Which of 14 crystals of space group I4/mmm has a density of 3.13 g/cm³ within 0.30 g/cm³ is determined by MACE-MPA-0 calculations in MACE, one candidate at a time.

Each candidate's mean atomic mass is already available, as listed below.

```
candidate,mean atomic mass (u)
LaC2,54.3
Cu2Ir,106.4
Al2Ni5Cu,51.4
SrPd2As2,90.1
Hf3Nb2O10,58.8
CoCu2,62.0
TaW3Si8,79.8
Y2NiO4,42.9
BaMg4,46.9
Zr3Hf2S10,63.4
CaO2,24.0
Y2Sc3N5,38.3
HfTi3O8,37.5
SrAg2As2,90.6
```

Earlier results for crystals of space group I4/mmm show that those with a higher mean atomic mass mostly have a higher density, which guides the choice.

CoCu2 comes first and gives 8.86 g/cm³.

Too high, so we move to a lower mean atomic mass: CaO2, with 24.0 u, gives 3.11 g/cm³.

CaO2 meets the target with 3.11 g/cm³, after two runs.